This search targets a lattice parameter a of 5.64 Å, within 0.07 Å, for CdF2 (fluorite). The variable is the share of Cd replaced by Ba, and LDA calculations in Quantum ESPRESSO supply each value. We restrict the runs to 0, 25, 75 and 100 %, and no intermediate settings are computed.

Starting at 25 %, we find 5.51 Å.

The first value is too low, but the way up is not yet clear. A run at 75 % gives 5.88 Å.

The target of 5.64 Å falls between the results for 25 % and 75 %, and no setting lies between these two. Neither result is within the tolerance. The best available choice is 25 %, with 5.51 Å, while a straight line between the two results reaches the target at about 43 %.